### Finding the thickness of a film with (11-20) faces that gives SiSnC2 (R3m) a target mean nearest-neighbour distance

At which thickness of a film with (11-20) faces does the mean nearest-neighbour distance of SiSnC2 (R3m) reach 1.8523 Å, within 0.0040 Å? We answer this with PBE calculations in GPAW. Keep in mind that runs are possible only at 5, 6.7, 8.4 and 10 Å.

We start at 8.4 Å and obtain 1.9266 Å. Too high. With only one point we do not yet know which way to move, so we run at 5 Å and get 1.8510 Å. This matches the target of 1.8523 Å within the tolerance, so the search stops after two runs.